Finding the biaxial strain in the (110) plane that gives La2Ti2O7 (Fd-3m) the band gap we want

Our goal here is a band gap of 2.763 eV for La2Ti2O7 (Fd-3m), within 0.010 eV. We vary the biaxial strain in the (110) plane and calculate each setting with PBEsol in GPAW. We can only run calculations at 0, +1, +2 and +3 %, so those are the settings we have to work with.

The first run, at 0 %, gives 2.885 eV. Starting at an end of the range, we get a value that is too high. That leaves one direction to search in. +1 % comes next and gives 2.822 eV. If we draw a straight line through the last two points, it reaches the target near +1.9 %. We run the closest available setting, +2 %, and get 2.757 eV. Close enough: the result sits within the tolerance, so the search ends here.